## Target effective hole mass among crystals of space group R-3m

This page records a search among 10 crystals of space group R-3m for an effective hole mass of 0.416 mₑ, with a tolerance of 0.020 mₑ. Each candidate is calculated in turn with LAK in VASP. The geometries used here come from an earlier relaxation with PBEsol.

Earlier calculations provide the band gap for every candidate, shown here.

```
candidate   band gap (eV)
Sc3InN4             1.269
Al3GaAg4O8          1.955
SiGe                0.955
ZrTiO4              2.108
AlGa3Ag4O8          1.563
ScGaN2              2.127
CdPb3Te4            0.581
Ca6As3P             1.372
RbLaO2              3.806
GaInN2              1.546
```

Previous results for crystals of space group R-3m point to a trend: a larger band gap mostly comes with a larger effective hole mass. The search follows this trend.

We start with Ca6As3P, which gives 0.818 mₑ.

The result is too high. Choosing a smaller band gap, we take CdPb3Te4, whose band gap is 0.581 eV, and get 0.226 mₑ.

The linear estimate from the last two results is a band gap of about 0.835 eV. The closest remaining candidate is SiGe, at 0.955 eV, which gives 0.149 mₑ.

The result for SiGe has moved away from the target, against the rule of thumb, so the band gap is clearly not all that counts. The search continues. Since the value is too low, a crystal with a larger band gap comes next. That is Sc3InN4, at 1.269 eV, and it yields 0.422 mₑ.

That matches the target of 0.416 mₑ, and the search stops after four runs.